Which of 12 crystals that contain zirconium has an elastic constant C33 of 383.91 GPa, within 10.00 GPa? The elastic constant C33 is calculated with MACE-MPA-0 in MACE, one candidate at a time.

Values of the volume per atom for all candidates come from earlier calculations and are shown here.

| candidate | volume per atom (Å³) |
|---|---|
| ZrWTe8 (P422) | 30.21 |
| ZrHf2Nb2N5 (R-3m) | 11.49 |
| ZrTa (R-3m) | 20.45 |
| ZrTi2Pb3O9 (P-3m1) | 13.49 |
| ZrTiMoN3 (P3m1) | 10.78 |
| Zr3Ta3Al2C4 (P3m1) | 14.42 |
| Zr4NbN5 (R-3m) | 11.98 |
| CaZrPI (R3m) | 25.18 |
| Zr2Ti2CN3 (R-3m) | 11.06 |
| Zr3Ti4N7 (R3m) | 10.71 |
| Zr3CN (R32) | 15.06 |
| Ba3ZrNb2O9 (P4/mmm) | 14.69 |

Since earlier results for crystals that contain zirconium show that those with a larger volume per atom mostly have a lower elastic constant C33, the volume per atom of each candidate offered a guide to where its elastic constant C33 would lie.

Zr2Ti2CN3 is calculated first. Its elastic constant C33 is 449.80 GPa.

This is above the target, and Zr3Ta3Al2C4 is chosen next for its larger volume per atom of 14.42 Å³. It yields 309.83 GPa.

The last two results, joined by a straight line, point to a volume per atom of about 12.64 Å³. Running Zr4NbN5 (11.98 Å³), the nearest remaining, gives 385.78 GPa.

The crystal therefore meets the condition, and no further candidates need to be checked.